Dependence of the density of Ga2SeS (P-6m2) on pressure

For Ga2SeS (P-6m2), the aim is a density of 4.841 g/cm³ within 0.020 g/cm³, reached by varying the pressure. The runs use r2SCAN+rVV10 in the unnamed plane-wave code. Runs can be carried out at 0, 1, 2 and 3 GPa, and at no other setting.

At 0 GPa, the initial run gives 4.505 g/cm³. The value obtained so far is too low. Since pressure raises the density, the next run uses 1 GPa, which gives 4.641 g/cm³. The last step moved in the right direction but not far enough, so the next run is made at 3 GPa. It gives 4.843 g/cm³. This satisfies the tolerance, which concludes the search. An interpolation between the runs gives about 2.98 GPa for a value of precisely 4.841 g/cm³.